Tuning the volume per atom of Al4Te2SeS (Pm) through the biaxial strain in the (100) plane

The aim of this part of the work was to locate the biaxial strain in the (100) plane for which the volume per atom of Al4Te2SeS (Pm) equals 29.383 Å³ within a tolerance of 0.020 Å³. The calculations were carried out with PBE in VASP 6.6.1. Since runs are possible only at -0.5, 0, +0.5 and +1 %, the answer is restricted to these values.

An initial calculation at 0 % yields 29.146 Å³. It is known that stretching a crystal usually gives it more volume. As the current result was too low, this pointed to +1 % as the next setting, and the run there gave 29.379 Å³. This value lies within the tolerance, so the search was complete after two runs.